For Ca3SbN (Pm-3m), the aim was to find the strain along [001] under uniaxial stress at which the density reaches 3.877 g/cm³, to within 0.004 g/cm³. The calculations were made with PBEsol in Quantum ESPRESSO. Runs are possible only at the following settings: -1.6, -0.8, 0, +0.8 and +1.6 %.

The calculation at 0 %, the first of the series, gave 3.836 g/cm³. With the result too low, I relied on the fact that stretching a crystal usually lowers its density. That points towards -0.8 %, which gave 3.857 g/cm³. On a straight line through the two latest runs, the target falls at about -1.56 %. The run at -1.6 %, the closest available, gave 3.878 g/cm³. With this result the target is met within the tolerance, after three runs.

I have collected all of these runs in the following table, in chronological order.

```
strain (%)  density (g/cm³)
0                     3.836
-0.8                  3.857
-1.6                  3.878
```